I want the strain along [010] under uniaxial stress that brings the volume per atom of Al2NiPt (Pmn2_1) to 13.542 Å³, within 0.020 Å³, and I find it through PET-MAD-S 1.6 calculations in UPET 0.3.1. Only the following settings can be used for a run: -4.5, -3, -1.5 and 0 %.

At 0 %, the first calculation yields 13.758 Å³. At this point the result was too high. It is known that stretching a crystal usually gives it more volume, so the next run used −1.5 % and gave 13.658 Å³. A straight line through the last two runs reaches the target at about −3.2 %. The nearest available setting is −3 %, which gives 13.548 Å³. This result is close enough to the target of 13.542 Å³, and I end the search after three runs.